# The shear strain between [010] and [001] at which TiO2 (Pbca) reaches a given effective hole mass

The question here is what shear strain between [010] and [001] brings the effective hole mass of TiO2 (Pbca) to 1.503 mₑ, within 0.007 mₑ. Runs with SCAN in VASP are used to find it. All crystal structures in this set come from an earlier relaxation with r2SCAN. The settings covered by the runs are 0, +2.25, +4.5 and +6.75 %. No other settings can be checked with this data.

Starting at +6.75 %, the calculation gives 1.672 mₑ.

The first run used a setting at one end of the available range, and its value came out too high. Only settings on one side of it remain, so the next run uses +2.25 %. It gives 1.524 mₑ.

That moved toward the target without reaching it. Going further, to 0 %, gives 1.507 mₑ.

This meets the target of 1.503 mₑ within the tolerance. The search took three runs in total.